We searched 10 crystals of space group P4/mmm that contain ruthenium for a density of 11.853 g/cm³ within 0.200 g/cm³, running MACE-MPA-0 in MACE 0.3.16 on one candidate at a time.

For guidance, the mean atomic mass was already available for every candidate, as listed.

| candidate | mean atomic mass (u) |
|---|---|
| TaRu2Ge | 113.9 |
| La2TiRuO6 | 52.3 |
| Al4RhRu3 | 64.3 |
| Ru2SiGe | 75.7 |
| Al5CoRu4 | 59.8 |
| TiRu2W | 108.5 |
| Ba2ZrRuO6 | 56.3 |
| TiTaRu2 | 107.7 |
| Ba2HfRuO6 | 65.0 |
| Ba2TiRuO6 | 52.0 |

Earlier results for crystals of space group P4/mmm that contain ruthenium showed that those with a higher mean atomic mass mostly had a higher density, and this guided the choice.

First, La2TiRuO6 was calculated and gave 6.902 g/cm³. Too low: the next choice was TiTaRu2, whose mean atomic mass was higher at 107.7 u. The result was 11.807 g/cm³. This crystal was the one sought, which ended the search.